**Finding the biaxial strain in the (100) plane that gives GaCuS2 (I-42d) the wanted band gap**

Goal: find the biaxial strain in the (100) plane that brings the band gap of GaCuS2 (I-42d) to 0.611 eV within 0.007 eV, using LDA calculations in GPAW. The geometries come from an earlier relaxation with r2SCAN. The settings open to me are -1.2, 0, +1.2 and +2.4 %. Nothing in between can be run.

A first calculation at 0 % yields 0.703 eV. The result lies above the target. To see which way the value moves, I made a second run at +2.4 %. It comes out at 0.608 eV. The run at +2.4 % gives 0.608 eV and meets the target. In total I needed two runs. By interpolation, the setting for exactly 0.611 eV is close to +2.32 %.